**Selection by volume per atom among crystals that contain aluminium**

This section searches 11 crystals that contain aluminium for one whose volume per atom is 23.7 Å³, within 0.8 Å³. Each candidate is calculated separately with SevenNet-0 in SevenNet.

The candidates and their known mean atomic mass are listed below.

```
candidate	mean atomic mass (u)
AlIn3 (Cu3Au type)	92.9
AlGaO3 (R3m)	28.9
AlGaIn3P5 (Imm2)	59.6
AlB3N4 (P-43m)	14.4
Al3In5O12 (P1)	42.4
GaAlSb2 (P3m1)	85.1
LuAlO3 (I4/mcm)	50.0
AlPO4 (P3_221)	20.3
AlSb (NiAs type)	74.4
YAl2Ga2N5 (R3m)	35.2
AlIn4Sb2P3 (Cm)	82.3
```

For crystals that contain aluminium, a higher mean atomic mass has in earlier results usually been accompanied by a larger volume per atom. The next candidate was selected accordingly.

Starting with GaAlSb2, the calculated value is 30.2 Å³. The result lies above the target, so AlGaIn3P5, whose mean atomic mass is lower at 59.6 u, is calculated next. It yields 24.0 Å³. This crystal is therefore the one sought.